Calculations with rev-vdW-DF2 in VASP 6.6.1 serve to locate the strain along [100] under uniaxial stress at which Ge4TeSeS2 (Pm) reaches a volume per atom of 23.67 Å³, within 0.02 Å³. The available settings were limited to -2, -1, 0, +1 and +2 %.

At -2 %, the first run yields 23.50 Å³. With the value too low, the choice of the next setting follows from the fact that stretching a crystal usually gives it more volume. It is -1 %, with a result of 23.58 Å³. Drawing a straight line through the last two results puts the target at about +0.1 %. Of the available settings, 0 % is nearest, and it gives 23.67 Å³. That result lies close enough to 23.67 Å³, so no further run is needed.

For reference, each run described above appears in the following table, in order of execution.

| strain (%) | volume per atom (Å³) |
|---|---|
| -2 | 23.50 |
| -1 | 23.58 |
| 0 | 23.67 |